# Finding the pressure that gives ZrPdF6 (R-3) the wanted lattice parameter c

To find out at which pressure the lattice parameter c of ZrPdF6 (R-3) equals 14.428 Å within 0.020 Å, a series of PET-MAD-S 1.6 runs was made in UPET. We only have calculations at 0, 1.5, 3, 4.5 and 6 GPa, so those are the settings to choose from.

The search begins at 0 GPa, with a result of 14.778 Å. The value so far is too high. Since pressure usually shortens the lattice parameters, the next setting to try is 1.5 GPa, which gives 14.700 Å.

A straight line through the last two runs reaches the target at about 6.7 GPa. The nearest available setting is 6 GPa, which gives 14.437 Å. This lands within the tolerance around the target of 14.428 Å, so no further runs are needed.

To keep track, the runs above are listed again in the table, in the same order in which they were made.

| pressure (GPa) | c (Å) |
|---|---|
| 0 | 14.778 |
| 1.5 | 14.700 |
| 6 | 14.437 |